Goal: find the strain along [010] under uniaxial stress at which Cd3Br2Cl2F2 (Fmmm) has a band gap of 2.06 eV within 0.01 eV, using PBEsol calculations in VASP 6.6.1. Sampling is restricted to -1, 0, +1 and +2 %, with nothing in between.

At 0 %, the first run gives 2.10 eV. That is too high, and one run does not show which way to go, so a second run follows at +2 %. It gives 2.03 eV.

By a linear estimate, the target lies at about +1.1 %. Running at the nearest setting, +1 %, yields 2.06 eV. The target of 2.06 eV is met within the tolerance, and the search is complete after three runs.